### Crystals of space group P-3m1 that contain copper with a prescribed mean nearest-neighbour distance

Which of the 10 crystals of space group P-3m1 that contain copper has a mean nearest-neighbour distance of 2.54 Å, within 0.03 Å, is found by calculating candidates in turn with PBE in SIESTA 5.4.2.

For each candidate, the mean atomic mass is already available:

| candidate | mean atomic mass (u) |
|---|---|
| Cu2Pt | 107.39 |
| GaInCu2O4 | 46.95 |
| CuAu2 | 152.50 |
| AlGaCu2O4 | 35.97 |
| Al3Cu | 36.12 |
| LiAl2Cu | 31.11 |
| Cu3P | 55.40 |
| In2CuSn | 102.97 |
| LiCuSi2B2 | 24.71 |
| NiCuSn2 | 89.91 |

Among crystals of space group P-3m1 that contain copper, a higher mean atomic mass has mostly gone with a larger mean nearest-neighbour distance in earlier results. The search uses this as a guide. The search begins with AlGaCu2O4, which gives 1.90 Å. Too low. Next is a crystal with a higher mean atomic mass, namely In2CuSn (102.97 u), which gives 2.89 Å. The linear estimate from the last two results is a mean atomic mass of about 79.28 u. The closest remaining candidate is NiCuSn2, at 89.91 u, which gives 2.60 Å. Too high, so a lower mean atomic mass is chosen: Cu3P, at 55.40 u. Result: 2.36 Å. After four runs, the search stops here. The rule and the results so far place the mean atomic mass of the wanted crystal between 55.40 u and 89.91 u. No untried candidate has a mean atomic mass in that range. The closest value came from NiCuSn2, with 2.60 Å.